# Tuning the shortest interatomic distance of WTe2 (Fm-3m) by pressure

For WTe2 (Fm-3m), the shortest interatomic distance depends on the pressure. Using PBEsol in the unnamed code, we search for the pressure that gives 2.567 Å, within 0.020 Å. Consider only -2, -1, 0, 3, 7, 15, 30, 50, 75 and 100 GPa, since runs at any other setting are not possible here.

The run at 0 GPa returns 2.844 Å. The current result is too high. It is known that pressure usually brings the atoms closer together. The search therefore moves to 15 GPa, which gives 2.744 Å. From the last two runs, a linear estimate gives 41.6 GPa. The run at the nearest setting, 50 GPa, yields 2.614 Å. The line through the two most recent results meets the target at roughly 62.7 GPa. Rounded to an available setting, this is 75 GPa, giving 2.553 Å. The result is within the tolerance of the target value, so no further run is needed. The search took four runs.